Searching among crystals of space group Pmm2 for a crystal with a chosen mean nearest-neighbour distance

Which of 13 crystals of space group Pmm2 has a mean nearest-neighbour distance of 1.9054 Å, to within 0.0300 Å? The mean nearest-neighbour distance is calculated for one candidate after another with PET-MAD-S 1.6 in UPET.

Below, each candidate is listed with its known mean atomic mass.

| candidate | mean atomic mass (u) |
|---|---|
| Ta3Nb3Ga2 | 120.1 |
| GeSn | 95.7 |
| HfNbN2 | 74.9 |
| Ga2SbAs | 84.0 |
| Mg2CdHgSe4 | 84.7 |
| Si3SnO8 | 27.6 |
| Mg2Zn2Te3Se | 80.1 |
| ScAl3N4 | 22.7 |
| GaIn5SbP5 | 76.7 |
| Ge5Sn3 | 89.9 |
| TaNb2VN4 | 59.2 |
| HfSi5Ge2C4 | 42.7 |
| AlBSbAs | 58.6 |

The choice of candidates draws on earlier results for crystals of space group Pmm2, in which those with a higher mean atomic mass mostly show a larger mean nearest-neighbour distance.

The search begins with Mg2Zn2Te3Se, which gives 2.6048 Å. Too high. Next is ScAl3N4, whose mean atomic mass of 22.7 u is lower, with a result of 1.9189 Å. Here the result is within the tolerance around the target 1.9054 Å, so this is the crystal sought.